Searching crystals that contain vanadium for the desired density

Which of 15 crystals that contain vanadium has a density of 5.37 g/cm³, within 0.30 g/cm³? The candidates were calculated one at a time with SevenNet-l3i5 in SevenNet to answer this. Each candidate's mean atomic mass, available before the search, appears in the table below.

```json
[
  {"candidate": "TaNbVSi6", "structure": "P2", "mean atomic mass (u)": 54.8},
  {"candidate": "V2W3C2N3", "structure": "Pm", "mean atomic mass (u)": 71.9},
  {"candidate": "VWC", "structure": "P3m1", "mean atomic mass (u)": 82.3},
  {"candidate": "VPbSeO2", "structure": "P4/mmm", "mean atomic mass (u)": 73.8},
  {"candidate": "V3WO8", "structure": "Cmmm", "mean atomic mass (u)": 38.7},
  {"candidate": "VRuO4", "structure": "Cmmm", "mean atomic mass (u)": 36.0},
  {"candidate": "BaVBi2", "structure": "I4/mmm", "mean atomic mass (u)": 151.6},
  {"candidate": "VFeNiGe", "structure": "F-43m", "mean atomic mass (u)": 59.5},
  {"candidate": "TiVW2O10", "structure": "Pmm2", "mean atomic mass (u)": 44.7},
  {"candidate": "V2CoSe4", "structure": "C2/m", "mean atomic mass (u)": 68.1},
  {"candidate": "V2GeC", "structure": "P6_3/mmc", "mean atomic mass (u)": 46.6},
  {"candidate": "TiVSi3Ge", "structure": "C2", "mean atomic mass (u)": 42.6},
  {"candidate": "VTl2CS", "structure": "P-6m2", "mean atomic mass (u)": 100.8},
  {"candidate": "Ti3V3Al2C4", "structure": "P3m1", "mean atomic mass (u)": 33.2},
  {"candidate": "V2FeRu", "structure": "P4/mmm", "mean atomic mass (u)": 64.7}
]
```

For crystals that contain vanadium, previous results indicate that the density is mostly higher when the mean atomic mass is higher, and the search made use of this.

The first calculation, for V2CoSe4, gives a density of 6.67 g/cm³.

Being too high, the result leads to TiVW2O10, a candidate with a lower mean atomic mass of 44.7 u. Its calculation gives 6.05 g/cm³.

The value is too high, which points to a crystal with a lower mean atomic mass, and VRuO4, whose mean atomic mass is 36.0 u, yields 5.58 g/cm³.

This is the crystal the search was looking for, so no further candidates were examined.